Which of the crystals of space group P3m1 had the wanted minimum optical phonon frequency

We looked among 10 crystals of space group P3m1 for one whose minimum optical phonon frequency came to 39 cm⁻¹, within 5 cm⁻¹, calculating one candidate after another with LDA in VASP. Previous calculations supplied the starting point, namely the mean nearest-neighbour distance of each candidate, listed here.

| candidate | mean nearest-neighbour distance (Å) |
|---|---|
| GeSiC2 | 1.90 |
| Si3Sn | 2.40 |
| GaB2SbAs2 | 2.18 |
| LiBTe2 | 2.30 |
| GaB2PN2 | 1.64 |
| AlIn2As3 | 2.52 |
| MgCdPI | 2.54 |
| YScAlN3 | 2.19 |
| Al6As5P | 2.42 |
| Si7GeC8 | 1.88 |

This rule held for crystals of space group P3m1 in earlier results: those with a larger mean nearest-neighbour distance mostly had a lower minimum optical phonon frequency. It shaped the order of the search.

The search began with Al6As5P, which gave 46 cm⁻¹.

Since the value was above the target, AlIn2As3 was tried next, with a larger mean nearest-neighbour distance of 2.52 Å. The result was 40 cm⁻¹.

That was close enough to 39 cm⁻¹, so this crystal was the one the search had been looking for. It took two runs.